The goal is to find, among 12 crystals of four elements, one with a transverse speed of sound of 1.791 km/s ± 0.100 km/s. Each candidate is calculated with PET-MAD-S 1.6+D3(BJ) in UPET.

Known values of volume per atom from earlier calculations are collected here for all candidates.

| candidate | structure | volume per atom (Å³) |
|---|---|---|
| Zn3CdSeS3 | P3m1 | 21.4 |
| Li2LuYF8 | I-4 | 11.5 |
| Mg2Cd3HgTe6 | C2 | 34.1 |
| Mg2ZnCdTe4 | P-4m2 | 32.0 |
| GaBPN | P3m1 | 11.6 |
| Bi2Sb2Te3Se3 | Pm | 30.7 |
| Zn2BeHg3Te6 | Cm | 30.3 |
| AlB2PN2 | Cm | 13.1 |
| AlGaInN3 | P3m1 | 12.3 |
| HfSi4GeN8 | F-43m | 9.2 |
| AlGa2B3P6 | Cm | 15.6 |
| Zn2Cd4Te3S3 | C2 | 27.3 |

Among crystals of four elements, a larger volume per atom has mostly gone with a lower transverse speed of sound in earlier results. The search uses this to pick candidates.

First, Zn3CdSeS3 is calculated, giving a transverse speed of sound of 2.368 km/s. That is too high, so a crystal with a larger volume per atom comes next: Zn2Cd4Te3S3, with a volume per atom of 27.3 Å³. It gives 1.808 km/s. This crystal matches the target of 1.791 km/s, and the search ends after two runs.